We look among 10 crystals of the NiAs type for one with a density of 7.2 g/cm³, within 0.2 g/cm³. The candidates are calculated one after the other with AM05, using VASP. The mean atomic mass of each candidate is known already. The values are these:

| candidate | mean atomic mass (u) |
|---|---|
| MnTe | 91.3 |
| MnBi | 132.0 |
| PtSn | 156.9 |
| AuSn | 157.8 |
| PtSb | 158.4 |
| InAu | 155.9 |
| PtBi | 202.0 |
| PtAs | 135.0 |
| CdTe | 120.0 |
| TiGe | 60.2 |

Among crystals of the NiAs type, a higher mean atomic mass has mostly gone together with a higher density in earlier results, and this is used to choose among the candidates.

First, MnBi is calculated, giving 10.1 g/cm³. Since the value exceeds the target, the next candidate should have a lower mean atomic mass. This is CdTe, at 120.0 u, which yields 7.2 g/cm³. Since this agrees with 7.2 g/cm³, the crystal sought has been found, after two runs.